We look for the strain along [010] under uniaxial stress that brings the mean nearest-neighbour distance of WMoN2 (Imm2) to 2.1909 Å (tolerance 0.0010 Å), calculating with PBE in VASP. Only the settings -2.4, -1.2, 0, +1.2 and +2.4 % are available for runs.

The first run, at 0 %, gives 2.1794 Å.

The current result is too low, and stretching a crystal usually moves its atoms apart. The search therefore moves to +2.4 % and obtains 2.1910 Å.

This meets the target of 2.1909 Å within tolerance, and the search ends after two runs in total.

Exactly 2.1909 Å would need about +2.38 %, interpolated from the runs.